Calculations with PET-OMat-S in UPET 0.3.1 were run to find the pressure that brings the density of LiNbNCl (P-6m2) to 4.952 g/cm³, within 0.030 g/cm³. Calculations can only be run at 0, 3, 6, 9 and 12 GPa.

The search begins at 0 GPa, which gives 4.568 g/cm³. Because pressure raises the density, a value that is too low calls for a move toward 6 GPa. The run there gives 4.933 g/cm³. The target of 4.952 g/cm³ is met within the tolerance, and no further runs are needed.